SiGe5 (P3m1): steering its in-plane stress with the biaxial strain in the (0001) plane

For SiGe5 (P3m1), the goal is an in-plane stress of 1.800 GPa, with a tolerance of 0.300 GPa. The setting to vary is the biaxial strain in the (0001) plane, and each run is a PBEsol calculation in GPAW. The available runs cover -2, -1, +1 and +2 % and nothing in between.

We start at -2 % and obtain -3.847 GPa. It is known that more stretching needs more tensile stress. With the current value too low, the search moves to -1 % and obtains -1.843 GPa.

Drawing a straight line through the last two points puts the target near +0.8 %. The closest setting we can use is +1 %, and it yields 1.671 GPa. This result falls inside the tolerance, and the search stops here.